**Target lattice parameter a of TaNb6N7 (R-3): scan over pressure**

Calculations with r2SCAN in the unnamed code were run for TaNb6N7 (R-3) to find the pressure giving a lattice parameter a of 8.2734 Å, within 0.0040 Å. Calculations were possible only at 0, 3, 6 and 9 GPa, so the search was restricted to these settings.

A first run was made at 0 GPa. It gave 8.3246 Å. Because pressure usually shortens the lattice parameters, a value that was too high pointed towards 3 GPa. The run at 3 GPa gave 8.2980 Å. A linear estimate from the last two runs put the target at about 5.8 GPa, so we ran at 6 GPa, the closest setting available. It gave 8.2714 Å. That result was close enough to 8.2734 Å, so the search stopped after three runs.